SevenNet calculations with SevenNet-l3i5+D3(BJ) guide the search. The target is a lattice parameter c of 32.5260 Å for ZnHgS2 (P3m1), within 0.0400 Å. We vary the pressure. Only a fixed set of settings is available: 0, 2, 4, 6 and 8 GPa.

We begin with 0 GPa. This gives 33.1247 Å. Our current result is too high. Because pressure usually shortens the lattice parameters, we choose 4 GPa next. That run gives 32.6804 Å.

The last two runs give a linear estimate of about 5.4 GPa. We choose 6 GPa, the closest setting, and find 32.5047 Å. We are within the tolerance now, and the search stops after three runs.

Here are all the runs in order.

```
pressure (GPa)    c (Å)
0               33.1247
4               32.6804
6               32.5047
```